For CaS (rock salt), which share of Ca replaced by Mg gives a transverse speed of sound of 4.14 km/s? A result within 0.03 km/s counts. We find out with PBEsol in VASP 6.6.1. The calculations can be done at 0, 25, 50, 75 and 100 %. No other settings are available.

The first try is at 75 %, and it gives 4.30 km/s. Too high. We do not yet know which way the setting should move. A second run at 50 % gives 4.15 km/s. That is within the tolerance, so the search stops here.